Let us find the share of Zr replaced by Hf at which ZrTiH2 (Pm) reaches a density of 8.65 g/cm³, to within 0.20 g/cm³. We try settings one at a time, calculating each with SIESTA 5.4.2 at the vdW-DF-cx level. For this exercise, a calculation can be done at 0, 33.3, 66.7 and 100 %, but not in between or beyond these values.

The first run, at 0 %, gives 5.17 g/cm³. We began at one end of the range and got a value below the target. The search can only continue in one direction now. Trying 33.3 % gives 6.28 g/cm³.

Still short of the target after a step in the right direction. We try 100 %, further on, and get 8.56 g/cm³. This meets the target of 8.65 g/cm³ within the tolerance, which took three runs in all.